For PbTe (CsCl type), we look for the pressure that brings the density to 9.64 g/cm³, allowing a deviation of 0.04 g/cm³, and we do so by running r2SCAN+SOC calculations in VASP. In answering this, we are restricted to the settings at which a run can be made, namely 0, 1.5, 3 and 4.5 GPa.

We begin at 0 GPa, where the calculation yields 8.82 g/cm³. So far the result is too low. Physics tells us that pressure raises the density, and following that hint we move to 1.5 GPa, where the value comes out at 9.12 g/cm³. Fitting a straight line to the last two points, we expect the target at about 4.1 GPa, so the next run is at 4.5 GPa, the nearest available setting. It yields 9.63 g/cm³. This meets the target of 9.64 g/cm³ within the tolerance, which brings the search to an end.

It is helpful to see the whole sequence at once, so the table below gives each run described above in the order in which it was carried out.

| pressure (GPa) | density (g/cm³) |
|---|---|
| 0 | 8.82 |
| 1.5 | 9.12 |
| 4.5 | 9.63 |